Mean nearest-neighbour distance of AlGa3SbN3 (P3m1) as a function of biaxial strain in the (0001) plane

At which biaxial strain in the (0001) plane does AlGa3SbN3 (P3m1) attain a mean nearest-neighbour distance of 2.053 Å, within a tolerance of 0.001 Å? Calculations with rev-vdW-DF2 in VASP are used to answer this. Runs can be carried out at 0, +1, +2 and +3 % only.

Starting at 0 %, the value obtained is 2.037 Å.

With the value too low, the relation that stretching a crystal usually moves its atoms apart determines the side on which to continue. The run at +1 % returns 2.045 Å.

A linear estimate based on the last two results places the target near +2.0 %. The run is made at the closest available setting, +2 %, and yields 2.053 Å.

The result matches the target within the tolerance, and the workflow stops after three runs.